# Finding the thickness of a film with (11-20) faces that gives ZnCdO2 (R3m) the right band gap

At what thickness of a film with (11-20) faces does ZnCdO2 (R3m) arrive at a band gap of 0.884 eV, give or take 0.020 eV? The search below answers this with PBEsol calculations in VASP 6.6.1. Because runs can only be performed at 5, 6.7, 8.4 and 10.1 Å, the question comes down to choosing among these settings.

To begin with, a run at 5 Å gives 1.056 eV. The search began at the edge of the range, where the result turned out too high. That narrowed the options to settings on one side only, and the following run, with 6.7 Å, gives 0.882 eV. This is within the tolerance of the target value, so no further runs are needed.